The question here is at which biaxial strain in the (001) plane the density of NaSrHfNbO6 (F-43m) comes to 5.897 g/cm³, to within 0.010 g/cm³. Calculations with PBEsol in VASP are used to find it. We are restricted here to a fixed set of settings, namely 0, +1, +2 and +3 %.

A first run at 0 % gives a value of 6.093 g/cm³.
The result is too high. Physics helps with the next choice here: stretching a crystal usually lowers its density. Following this, we move to +2 %, which gives 5.901 g/cm³.
This value is close enough to the target, so the search is finished.